Our task is to find the share of Ge replaced by Ga that brings the lattice parameter c of Ge4Te3S (Cm) to 4.3522 Å, within 0.0020 Å. Each trial is a calculation with PET-MAD-S 1.6, run in UPET. The choice is restricted. Runs are possible at 0, 4.17, 6.25 and 12.5 %, and not at values in between.

We start at 0 %. The result is 4.3899 Å.
The first setting tried was the outermost one available. The value it produced was too high. Only one direction is left open. The next run uses 6.25 % and returns 4.3780 Å.
The change helped, yet the target is still ahead. The next run, at 12.5 %, yields 4.3517 Å.
That value is near enough to the target, so we stop after three runs.
For exactly 4.3522 Å, interpolation between the runs suggests a setting of about 12.38 %.